Selecting a crystal from crystals of space group P4mm by its elastic constant C12

This search looks among 8 crystals of space group P4mm for one whose elastic constant C12 equals 25 GPa, within 3 GPa. Candidates are calculated one after the other with PET-OMat-S in UPET. The following table gives the volume per atom of the candidates, as obtained in earlier calculations.

| candidate | volume per atom (Å³) |
|---|---|
| Cu3Se2 | 17.014 |
| Fe4CoNi2Pt | 12.159 |
| YSc4InN6 | 12.385 |
| CoNiCu2 | 11.296 |
| WMoSi2Ge2 | 14.490 |
| TiAlInCu | 16.394 |
| Ba2Pd4As3P | 22.367 |
| CoCu2Ag3 | 14.661 |

Earlier results for crystals of space group P4mm show that those with a larger volume per atom mostly have a lower elastic constant C12. The next candidate is chosen with this in mind.

Starting with Fe4CoNi2Pt, the calculated elastic constant C12 is 208 GPa. Since the value is too high, a candidate with a larger volume per atom is chosen next. This is Ba2Pd4As3P, whose volume per atom is 22.367 Å³, and its result is 24 GPa. With this result inside the tolerance, the crystal is identified, and the workflow stops after two runs.